Control of the biaxial strain in the (001) plane to set the strain normal to the plane of Si2GeN4 (Cc)

For Si2GeN4 (Cc), the biaxial strain in the (001) plane required for a strain normal to the plane of 1.33 % within 0.10 % is located by successive PBEsol runs in GPAW. Calculations are available only at the following settings: -2, -1, +1 and +2 %.

The search starts at +1 %, giving −0.63 %.

It is known that a crystal that is stretched in a plane usually gets thinner across it. As the value so far is too low, the search moves to −1 %, which gives 0.64 %.

The linear estimate is −2.1 %. The nearest setting, −2 %, is calculated next and gives 1.28 %.

With this result inside the tolerance, the search concludes after three runs.